**Finding the biaxial strain in the (11-20) plane that gives GaInN2 (P3m1) a target density**

The goal is a density of 6.68 g/cm³, within 0.02 g/cm³, for GaInN2 (P3m1), and the setting we vary is the biaxial strain in the (11-20) plane. All runs use AM05 in SIESTA 5.4.2. The calculations can only be carried out at -3, -1.5, 0, +1.5 and +3 %, so the answer has to come from among these settings.

The first run, at 0 %, gives 6.47 g/cm³.

Our current value is too low. Physics points the way here: stretching a crystal usually lowers its density. Following that, we moved to -3 % and obtained 6.69 g/cm³. The result is within the tolerance, which completes the search after two runs.